# Finding the strain along [100] under uniaxial stress at which B8PN7 (Cm) reaches a target volume per atom

The aim was to find the strain along [100] under uniaxial stress that brings the volume per atom of B8PN7 (Cm) to 6.618 Å³, within a tolerance of 0.008 Å³, on the basis of PBE calculations carried out in VASP 6.6.1. Runs can be carried out only at -1.6, -0.8, 0, +0.8 and +1.6 %, with no intermediate settings.

A first calculation at −1.6 % gives a value of 6.537 Å³. It is known that stretching a crystal usually gives it more volume. As the value reached so far is too low, the search moves to the side this points to, where 0 % gives 6.620 Å³. This value is within the tolerance, so the search ends after two runs. Interpolated between the runs, the setting giving precisely 6.618 Å³ lies at about −0.039 %.